The question for LaAsTe (Pnma) is at which biaxial strain in the (001) plane its mean nearest-neighbour distance reaches 3.048 Å, within 0.002 Å. We are answering it with PET-OMat-S calculations in UPET 0.3.1. We can carry out the calculations at 0, +1.2, +2.4 and +3.6 %, and at no other settings.

The first run, at +2.4 %, gives 3.037 Å.

So far the result is too low. Since stretching a crystal usually moves its atoms apart, we moved to +3.6 % next, and that gave 3.048 Å.

That result falls inside the tolerance, which completes the search.